Finding the biaxial strain in the (0001) plane at which BN (P6_3/mmc) reaches a target minimum direct gap

The exercise asked at which biaxial strain in the (0001) plane the minimum direct gap of BN (P6_3/mmc) reached 3.41 eV, within 0.01 eV. Calculations with LDA in PySCF 2.15.1 were used to answer it. The calculations started from structures that had been relaxed with rev-vdW-DF2. Calculations were limited to the settings -2.25, -1.5, -0.75 and 0 %.

A first run was made at 0 %. It gave 3.38 eV. With the first run at the end of the available range and its result too low, every remaining candidate lay on one side. We took -1.5 % next and obtained 3.49 eV. The linear estimate from the last two runs was about -0.41 %. The closest setting available was -0.75 %, and it gave 3.43 eV. The search stopped at the neighbouring settings -0.75 % and 0 %. Their results enclosed the target of 3.41 eV, yet neither came within the tolerance. Of the two, -0.75 % came closer, giving 3.43 eV. Interpolating in a straight line gave an estimate of about -0.45 %.

The table below lists every run described above, in the order in which it was carried out.

\begin{tabular}{lr}
\hline
strain (\%) & minimum direct gap (eV) \\
\hline
0 & 3.38 \\
-1.5 & 3.49 \\
-0.75 & 3.43 \\
\hline
\end{tabular}